The pressure is adjusted until the lattice parameter a of Al2B3PN4 (Cm) lies within 0.040 Å of 21.826 Å. Each run uses LDA as implemented in CP2K. Runs could be carried out at 0, 1.5, 3, 4.5 and 6 GPa and at no other setting.

The first run, at 0 GPa, gives 22.111 Å. The value obtained so far was too high. It is known that pressure usually shortens the lattice parameters. The next run therefore used 1.5 GPa, on the side this points to. It gave 21.839 Å. With this result, the target of 21.826 Å is met within the tolerance. The search is complete.